Task: find which of 11 crystals that contain gallium has a formation energy of -1.1574 eV/atom, within 0.0400 eV/atom. Formation energy is calculated one candidate at a time with PET-OMAD-S in UPET 0.3.1.

For each candidate, the volume per atom is available from earlier calculations. The values are as follows.

\begin{tabular}{lrr}
\hline
candidate & structure & volume per atom (Å³) \\
\hline
ScAlGa2N4 & Pm & 11.815 \\
GaIn2Sb3 & Cc & 32.432 \\
Ca6GaAu & C2/m & 31.739 \\
AlGa2AsP4 & P-4m2 & 21.172 \\
Ga3InP4 & I-42m & 21.338 \\
Al2GaAs2P & P3m1 & 21.978 \\
AlGa2In2N5 & I-4m2 & 12.717 \\
AlGa2In2N5 & C222\_1 & 12.721 \\
YSc3Ga3N7 & R3m & 10.836 \\
Al3Ga2In2P7 & I-4m2 & 21.665 \\
YGaInN3 & Cm & 14.664 \\
\hline
\end{tabular}

In earlier results for crystals that contain gallium, the volume per atom and the formation energy mostly rise together. A candidate with a larger volume per atom is therefore expected to have a higher formation energy.

1. The search starts with Al3Ga2In2P7: formation energy is -0.4042 eV/atom.
2. To bring the value down, YSc3Ga3N7 (volume per atom 10.836 Å³, so smaller) is tried: -1.1841 eV/atom.

That meets the target within the tolerance. This crystal is the one sought, and the search ends here.